This entry tracks a search over strain along [010] under uniaxial stress for Si3GeO8 (Cmmm). The target is a band gap of 5.83 eV within 0.01 eV, and each run uses HSE06+D3(BJ) in VASP. Before these calculations, all crystal structures had been relaxed with PBE. Only -2.25, -1.5, -0.75 and 0 % are available as settings for the runs.

Starting point 0 % yields 5.59 eV.

Since the opening run already used the extreme setting and fell short, the search can only move one way from here. Running -1.5 % next: 5.74 eV.

A straight line through the last two runs reaches the target near -2.40 %. The nearest available setting is -2.25 %, which gives 5.83 eV.

That is within tolerance, so the search stops here.

Below is the full list of runs, kept in the order in which they were done.

| strain (%) | band gap (eV) |
|---|---|
| 0 | 5.59 |
| -1.5 | 5.74 |
| -2.25 | 5.83 |